This section seeks the strain along [010] under uniaxial stress that brings the mean nearest-neighbour distance of BaSb2 (P2_1/m) to 3.141 Å within 0.001 Å, using a series of PBE calculations in VASP. The set of settings at which calculations were possible is limited to -3, -1.5, 0, +1.5 and +3 %.

A first run is made at −1.5 %, giving 3.148 Å. Given that the present result is too high, and given that stretching a crystal usually moves its atoms apart, the appropriate next setting is −3 %. It gives 3.141 Å. The result is therefore within the tolerance, and the search concludes.